Calculations with r2SCAN in VASP are used to find which of 12 crystals that contain gallium reaches a volume per atom of 20.3 Å³, within 0.3 Å³. We go through the candidates one by one.

The mean atomic mass of every candidate is known beforehand and is shown below.

```
candidate    structure  mean atomic mass (u)
Al3GaSb4         I-42m                  79.7
Ga4AsP3           P3m1                  55.8
GaGe2           P6/mmm                  71.7
Ta3Ga       Cu3Au type                 153.1
GaSb         NiAs type                  95.7
GaAs       zinc blende                  72.3
Ga3P2N            P3m1                  47.5
Ga4As3P             Pm                  66.8
GaAs             I-4m2                  72.3
AlGa3P4             Cm                  45.0
GaP          rock salt                  50.3
Ga3InAs4         P-4m2                  78.0
```

For crystals that contain gallium, earlier results suggest a pattern. Where the mean atomic mass is higher, the volume per atom is mostly larger as well. We let this guide the search.

Our first calculation is for Al3GaSb4. The volume per atom is 29.3 Å³. Too high. To bring the value down, we move to a lower mean atomic mass. The next candidate is AlGa3P4 with 45.0 u, and it gives 20.3 Å³. This crystal meets the target of 20.3 Å³. The search took two runs.